We search for the strain along [0001] under uniaxial stress at which the band gap of Zn4TeSeS2 (P3m1) reaches 0.701 eV within 0.010 eV, using r2SCAN calculations in VASP 6.6.1. The available settings are limited to -2, -1, 0, +1 and +2 %.

We start at +2 % and obtain 0.625 eV. Since the first run starts from the edge of the range and gives too low a value, the search can only move one way. The run with +1 % follows and gives 0.706 eV. The result meets the target of 0.701 eV within the tolerance, so the search stops after two runs.